## Dependence of the minimum direct gap of CaMg2Sb2 (P-3m1) on the strain along [11-20] under uniaxial stress

The question here is which strain along [11-20] under uniaxial stress gives CaMg2Sb2 (P-3m1) a minimum direct gap of 1.363 eV, within 0.007 eV. It is answered by a series of PBE calculations in VASP. Calculations are available only at the settings -1, -0.5, 0, +0.5 and +1 %.

At -0.5 %, the first calculation yields 1.414 eV.
A second point is needed, as the value is too high but one run cannot show which way to go. At -1 %, the result is 1.449 eV.
From the last two runs, a linear estimate puts the target at roughly +0.23 %. At 0 %, the nearest setting available, the result is 1.378 eV.
A further step in the same direction is needed, as the target was not yet reached. At +0.5 %, the result is 1.342 eV.
The search ends without a suitable setting. The target of 1.363 eV falls between the results for the neighbouring settings 0 % and +0.5 %, yet both lie outside the tolerance. The nearest result is that of 0 %, at 1.378 eV, and linear interpolation places the target at about +0.21 %.

Each run mentioned above appears in the table below, listed in the order of its calculation.

```json
[
  {"strain (%)": -0.5, "minimum direct gap (eV)": 1.414},
  {"strain (%)": -1, "minimum direct gap (eV)": 1.449},
  {"strain (%)": 0, "minimum direct gap (eV)": 1.378},
  {"strain (%)": 0.5, "minimum direct gap (eV)": 1.342}
]
```